This memo describes a search among 13 crystals that contain titanium for a crystal whose longitudinal speed of sound is 6.209 km/s, within 0.090 km/s. Each candidate is calculated in turn with PET-OMat-S in UPET 0.3.1. The table below lists the mean atomic mass of each candidate, which is already known.

| candidate | mean atomic mass (u) |
|---|---|
| TiTaAl2Co4 (P4/mmm) | 65 |
| Ti2Nb3N5 (I4/mmm) | 44 |
| Ti2TaCo3 (Cm) | 76 |
| TiRu (CsCl type) | 74 |
| TiAl2BiO6 (R3) | 41 |
| HfTi7Si7Ge (Pm) | 49 |
| HfTi2AlN (Cmcm) | 63 |
| TiNbAl3RhRu4 (Amm2) | 73 |
| Ti4Co3IrSb4 (P-43m) | 87 |
| TiAl5Ir (P4/mmm) | 54 |
| Ti2ZnSn (Pmmm) | 70 |
| HfTi2N3 (Immm) | 53 |
| Ti2TaRu3 (P4/mmm) | 97 |

Since earlier results for crystals that contain titanium mostly pair a higher mean atomic mass with a lower longitudinal speed of sound, the mean atomic mass of each candidate serves as a guide to its longitudinal speed of sound. First, Ti2Nb3N5 is calculated, giving 7.926 km/s. The result is above the target. We therefore move to a crystal with a higher mean atomic mass, namely Ti2TaCo3 (76 u), which gives 4.940 km/s. A straight line through the last two results puts the target at a mean atomic mass of about 62 u. Of the candidates left, HfTi2AlN comes nearest, at 63 u, and it gives 6.175 km/s. This crystal meets the requirement, and the search ends here.